Using PBE in the unnamed plane-wave code, we searched for the pressure at which the mean nearest-neighbour distance of PbBi2Te4 (I-4m2) came to 3.09 Å, within 0.01 Å. Calculations could be done only for the settings 0, 1.5, 3 and 6 GPa, and no values between or beyond these were available.

A first run was made at 0 GPa. It gave 3.15 Å.
At this point the value was too high. From physics, pressure usually brings the atoms closer together. Following this, 1.5 GPa was run next and gave 3.13 Å.
The last step had not gone far enough, although the direction was correct. The next run, at 3 GPa, gave 3.09 Å.
Since this lay within the tolerance, no further runs were needed, and three runs had been made in total.